This entry tracks a search over biaxial strain in the (10-10) plane for Ti5Al2C3 (R-3m). The target is a strain normal to the plane of 0.447 % within 0.040 %, and each run uses PBEsol in the unnamed code. We can run at -1, -0.5, +0.5 and +1 %, with nothing in between.

The search starts at +0.5 %, which gives −0.205 %.

Because a crystal that is stretched in a plane usually gets thinner across it, a value that is too low means stepping toward −1 %. Result: 0.440 %.

Close enough to 0.447 %. Done after two runs.